Candidates are 10 crystals of four elements. Want Young's modulus at 168 GPa, within 9 GPa. LDA in VASP, one at a time. Below is the formation energy for every candidate, taken from earlier calculations.

| candidate | structure | formation energy (eV/atom) |
|---|---|---|
| CdSnTeSe | Pmm2 | -0.32 |
| NaTaSO2 | P4/mmm | -2.30 |
| CaCdSi2O6 | C2/c | -2.91 |
| AlGaSbAs | P3m1 | -0.24 |
| AlGaSbAs | R3m | -0.24 |
| SiGeSnN4 | P2_1/m | -0.55 |
| ScGaCu2O4 | P-3m1 | -2.13 |
| Ga5SbAs2P2 | I-4m2 | -0.28 |
| YSc2InN4 | P4/mmm | -1.61 |
| TaNbB2O8 | I-4m2 | -3.10 |

We pick using a trend seen before in crystals of four elements. Those with a higher formation energy mostly have a lower Young's modulus. The trend is not assumed beyond crystals of four elements. First calculation, YSc2InN4: 323 GPa. Too high. Next comes AlGaSbAs (P3m1), whose formation energy is higher at -0.24 eV/atom. Its result is 90 GPa. Linear estimate: formation energy near -0.70 eV/atom. Nearest remaining candidate is SiGeSnN4, at -0.55 eV/atom. Got 166 GPa. This crystal is the one we wanted. Search done after three runs.